This section searches for the pressure at which Mg2Sn (antifluorite) has a Debye temperature of 318.17 K, within 0.40 K. The runs use PBEsol in VASP. Results are available for 0, 0.5, 1 and 1.5 GPa, and nowhere in between.

The search opens with a run at 0 GPa, which gives 315.65 K. With the first run at an extreme setting and a result below the target, there is no room to go further out. The search continues with 0.5 GPa and obtains 318.09 K. Since this lies within the tolerance of the target, no further runs are needed.